Screening crystals of space group Pm for a target maximum zone-centre phonon frequency without LO shift

The task is to find a crystal with a maximum zone-centre phonon frequency without LO shift of 315 cm⁻¹ among 13 crystals of space group Pm. A result within 10 cm⁻¹ counts. We run PET-OMat-S+D3(BJ) in UPET 0.3.1, one candidate at a time.

The table below lists the mean atomic mass of each candidate. These values are already known.

```
candidate     mean atomic mass (u)
In8As5P3                      86.6
Cd4TeSe2S                     95.9
WMo3Se3S5                     72.4
InSb3Te4Se2                  114.8
Mo4Te3SeS4                    81.2
Hf2TeSeS2                    104.6
Zn2TeSe                       84.3
WMoSe2S2                      83.6
HgPb3Se4                     142.3
Bi2Sb2Te3Se3                 128.1
Sb4Te3Se3                    110.7
Sb4Te4SeS                    110.8
Al2AsP                        40.0
```

For crystals of space group Pm, past results show a trend. When the mean atomic mass is higher, the maximum zone-centre phonon frequency without LO shift is mostly lower. We let this guide the search. We begin with InSb3Te4Se2. Its calculated maximum zone-centre phonon frequency without LO shift is 174 cm⁻¹. With the result below the target, the search moved to Mo4Te3SeS4, whose mean atomic mass is lower at 81.2 u, and obtained 421 cm⁻¹. Fit a straight line to the last two points. The target falls at a mean atomic mass of roughly 95.6 u. We pick Cd4TeSe2S (95.9 u), the nearest one left. We get 263 cm⁻¹. A linear estimate from the last two results points to a mean atomic mass near 91.1 u. The closest remaining candidate is In8As5P3, with 86.6 u. Its result is 314 cm⁻¹. So this is the crystal that matches the target of 315 cm⁻¹. The search ends.